The task: find the pressure that gives ZrCdBr2O2 (P4mm) a minimum direct gap of 1.348 eV, within 0.007 eV. We use PBE+D3(BJ) in the unnamed plane-wave code. The available runs use 0, 1, 2 and 4 GPa, and nothing lies in between.

The search begins at 0 GPa, which gives 1.439 eV. The search starts at the end of the available range, but the value there is too high. As a result, every remaining candidate lies on one side, and 1 GPa comes next. It yields 1.389 eV. A linear estimate gives about 1.8 GPa. Since 2 GPa is the nearest available setting, we run it and get 1.352 eV. The search ends here, since the result matches 1.348 eV within the tolerance.